Searching crystals of the CdI2 type for a chosen Fermi velocity

Calculations with LDA in Quantum ESPRESSO 7.5 search 14 crystals of the CdI2 type for a Fermi velocity of 3.43 ×10⁵ m/s, within 0.20 ×10⁵ m/s, one candidate at a time. The table below lists the mean atomic mass of each candidate, which is already known.

| candidate | mean atomic mass (u) |
|---|---|
| NbTe2 | 116.04 |
| IrTe2 | 149.14 |
| CoTe2 | 104.71 |
| Ti2S | 42.60 |
| NbS2 | 52.34 |
| Sc2C | 33.97 |
| WS2 | 82.65 |
| PdTe2 | 120.54 |
| TaSe2 | 112.96 |
| Ti2O | 37.24 |
| RhTe2 | 119.37 |
| TiSe2 | 68.60 |
| VSe2 | 69.63 |
| Ti2Se | 58.23 |

The search draws on a trend among crystals of the CdI2 type: in earlier results, those with a higher mean atomic mass mostly show a higher Fermi velocity.

We begin with IrTe2 and obtain 5.96 ×10⁵ m/s. Since the value is too high, the search moves to WS2, whose mean atomic mass is lower at 82.65 u. Its result is 4.50 ×10⁵ m/s. Too high, so we pick a crystal with a lower mean atomic mass. The choice is Ti2Se, at 58.23 u, which gives 1.91 ×10⁵ m/s. A linear estimate calls for a mean atomic mass of about 72.56 u. The nearest candidate still untried is VSe2, at 69.63 u, and its result is 3.26 ×10⁵ m/s. The search therefore ends with this crystal, after four runs.